Selecting one of the crystals of three elements by its effective hole mass

To find which of 11 crystals of three elements has an effective hole mass of 0.9 mₑ within 0.1 mₑ, candidates are calculated one at a time with r2SCAN in VASP. Before these calculations, the structures were relaxed with a different method, PBEsol. For each candidate, the band gap is already known from earlier calculations:

```
candidate,band gap (eV)
YAlN2 (C2/m),1.34
ZrHfO4 (R-3m),4.04
Al4GaSb5 (Cm),1.26
Y2InN3 (I4/mmm),1.20
NbAlO4 (P2_12_12),2.74
Al4GaAs5 (I-4),1.81
ScBiO3 (R3m),3.29
LaSc3O6 (P3m1),3.74
LuVO4 (I4_1/amd),3.26
Al5InN6 (P2/m),4.16
GaInP2 (R3m),1.12
```

Among crystals of three elements, a larger band gap has mostly gone with a larger effective hole mass in earlier results, and the search uses this as a guide.

For the first candidate, ZrHfO4, the result is 0.7 mₑ. The result is below the target. The next candidate, Al5InN6, has a larger band gap of 4.16 eV and gives 0.9 mₑ. This is the crystal the search was looking for, found after two runs.